The Young's modulus of crystals of the CsCl type and the choice of a candidate

Here the task is to find, among 8 crystals of the CsCl type, a crystal with a Young's modulus of 104 GPa, within 8 GPa. The Young's modulus is calculated in VASP with SCAN, candidate by candidate. The table below lists the volume per atom of each candidate, taken from calculations made earlier.

```
candidate  volume per atom (Å³)
CdAg                     18.471
CuPd                     13.039
ScAg                     19.533
CaPd                     21.366
MgAg                     17.517
HfRu                     16.433
AlPd                     13.938
ZrRu                     17.267
```

For crystals of the CsCl type, previous results indicate that the Young's modulus is mostly lower where the volume per atom is larger. The search uses this to select candidates. For ZrRu, the first candidate, the calculated Young's modulus is 244 GPa. The result is too high. The next candidate therefore has a larger volume per atom: CaPd, at 21.366 Å³, which gives 49 GPa. The last two results, joined by a straight line, point to a volume per atom of about 20.210 Å³. The next candidate is ScAg, whose volume per atom of 19.533 Å³ comes closest, and it gives 99 GPa. The result agrees with 104 GPa within the tolerance, which identifies this crystal as the one sought.